Target: a maximum zone-centre phonon frequency without LO shift of 418.8 cm⁻¹, within 7.0 cm⁻¹, among 13 crystals that contain selenium. Candidates are computed in turn with PET-OMat-S+D3(BJ) in UPET.

The table gives the known mean atomic mass for every candidate.

| candidate | mean atomic mass (u) |
|---|---|
| MgSc2Se4 (R-3m) | 61.4 |
| ScInTeSe2 (R3m) | 89.1 |
| Zr3HfSe7S (P3m1) | 86.4 |
| ZnCdCu4Si2Se8 (Pm) | 70.0 |
| GaInSe2 (P6_3mc) | 85.6 |
| Ga2TeSe (Cm) | 86.5 |
| ZnCu2GeSe4 (I-4) | 72.6 |
| ZnCdSe2 (P3m1) | 83.9 |
| Zn4TeSe3 (P-43m) | 78.3 |
| Cd4Te3Se (P-43m) | 113.9 |
| In8Se5S3 (P3m1) | 88.1 |
| BiSb3Te4Se2 (Cm) | 124.3 |
| Y4Sb2Se3 (P-43m) | 92.9 |

Earlier results for crystals that contain selenium show that a higher mean atomic mass mostly goes with a lower maximum zone-centre phonon frequency without LO shift, which guides the choice. Starting with ScInTeSe2, the calculated maximum zone-centre phonon frequency without LO shift is 246.0 cm⁻¹. The result is too low. Next comes ZnCdCu4Si2Se8, whose mean atomic mass is lower (70.0 u). It gives 416.6 cm⁻¹. The result meets the target of 418.8 cm⁻¹, which ends the search with this crystal.